For Ba2TiSnO6 (Fm-3m), we look for the biaxial strain in the (001) plane that brings the strain normal to the plane to 1.0 %, allowing a deviation of 0.2 %, and we do so by running rigid-ion Morse calculations in LAMMPS 22 Jul 2025. In answering this, we are restricted to the settings at which a run can be made, namely -2, -1, +1 and +2 %.

The search opens with a run at +1 %, which gives -0.9 %. To correct a value that is too low, we use the fact that a crystal that is stretched in a plane usually gets thinner across it. It points to -2 % as the next setting, for which we find 2.1 %.

The straight line through the two most recent runs crosses the target at about -0.9 %. Taking the closest available setting, -1 %, we find 1.0 %. The result therefore lies close enough to the target of 1.0 %, and we stop after three runs.

The table below collects all of the runs just described, listed in the order in which they were carried out.

```
strain (%)	normal strain (%)
1	-0.9
-2	2.1
-1	1.0
```